Using VASP 6.6.1 at the PBEsol level, we searched for the biaxial strain in the (001) plane giving LaInPt4 (F-43m) a strain normal to the plane of 0.6 %, within 0.1 %. Calculations can only be run at the following settings: -1, -0.5, +0.5 and +1 %.

We started at +0.5 %, which gives -0.6 %.

At this stage the value is too low. Given that a crystal that is stretched in a plane usually gets thinner across it, the next setting is -0.5 %, at 0.6 %. Close enough to 0.6 %, so the search is complete.